The question was which of 10 crystals of three elements had a volume per atom of 34.0 Å³, within 0.7 Å³. The volume per atom was calculated for one candidate at a time with rev-vdW-DF2 in VASP. The candidates are listed below with their known mean atomic mass.

| candidate | mean atomic mass (u) |
|---|---|
| Mo4Te7Se (P3m1) | 113.0 |
| MgGeO2 (Cm) | 32.2 |
| TaI2Cl2 (Immm) | 101.1 |
| MoSnTe4 (P-3m1) | 120.8 |
| Bi6Te7Se2 (C2/m) | 153.7 |
| Mo2Te3S (P3m1) | 101.1 |
| InCuSe2 (I-42d) | 84.1 |
| CdCuO2 (P4/nmm) | 52.0 |
| Ti2SnS6 (P-31m) | 45.2 |
| NbW3S8 (Cm) | 75.1 |

The search was guided by a trend seen earlier for crystals of three elements: where the mean atomic mass was higher, the volume per atom was mostly larger as well.

1. The calculation for CdCuO2, the starting candidate, gave 12.9 Å³.
2. Since the value fell short of the target, the next candidate was Bi6Te7Se2, with a higher mean atomic mass of 153.7 u. Its result was 33.7 Å³.

As this crystal met the target of 34.0 Å³, it was taken as the result of the search.